Biaxial strain in the (001) plane and the volume per atom of Rb2S (antifluorite)

This search looked for the biaxial strain in the (001) plane that brought the volume per atom of Rb2S (antifluorite) to 39.333 Å³, within 0.080 Å³, using MACE-MPA-0 calculations in MACE. The calculations could be set up only at the following settings: -3, -2, -1 and 0 %.

A first run was made at 0 %, giving 39.873 Å³. At this point the result was too high. It is known that stretching a crystal usually gives it more volume, so the search moved to −2 %. This gave 38.822 Å³. The straight line through the two latest points met the target at about −1.0 %. At −1 %, the nearest available setting, the result was 39.343 Å³. The result matched the target of 39.333 Å³ within the tolerance, and no further runs were made.